The task is to find the pressure that brings the minimum direct gap of MgS (rock salt) to 3.90 eV within 0.03 eV. To this end, calculations were performed with LDA in the unnamed plane-wave code. The available settings are limited to -2, -1, 0, 0.9, 2.1, 4.5, 9, 15, 22.5 and 30 GPa, and calculations at intermediate values are not possible.

The initial run was made at 0 GPa and produced 3.83 eV. To determine the direction of change, given that the value is too low, a second run was made at −2 GPa. It produced 3.62 eV. A linear estimate from the last two results places the target at about 0.67 GPa. The run was made at 0.9 GPa, the closest setting available, and yielded 3.91 eV. This value agrees with the target of 3.90 eV within the tolerance, and the search ends here.